This section searches 10 crystals of four elements for one whose Young's modulus is 176.0 GPa, within 6.0 GPa. Each candidate is calculated in turn with MACE-MPA-0 in MACE.

For each candidate, the mean nearest-neighbour distance is already known from earlier calculations and is given below.

| candidate | mean nearest-neighbour distance (Å) |
|---|---|
| ScAl4InN6 (Cm) | 1.94 |
| HfAl2CdO6 (P-3m1) | 1.92 |
| MnCoCuPd (Pmm2) | 2.53 |
| LaMg2NbO6 (C2/m) | 2.03 |
| CsErSe3S (Aem2) | 2.67 |
| HfTaNb2C4 (P4/mmm) | 2.26 |
| Na2NbSbO6 (R3) | 2.06 |
| Cd2Sn2SeS3 (Pm) | 2.80 |
| ZnCo3NiCu3 (P-6m2) | 2.51 |
| Mg4PbBi2P2 (P4/mmm) | 2.72 |

Since earlier results for crystals of four elements show that those with a larger mean nearest-neighbour distance mostly have a lower Young's modulus, the mean nearest-neighbour distance of each candidate offered a guide to where its Young's modulus would lie. Mg4PbBi2P2 is calculated first. Its Young's modulus is 35.8 GPa. The result is too low. Turning to a smaller mean nearest-neighbour distance, the next candidate is HfTaNb2C4 (2.26 Å), which gives 509.2 GPa. A straight line through the last two results puts the target at a mean nearest-neighbour distance of about 2.58 Å. Of the candidates left, MnCoCuPd comes nearest (2.53 Å), and it gives 172.4 GPa. With this, the search has found the crystal it was looking for after three runs.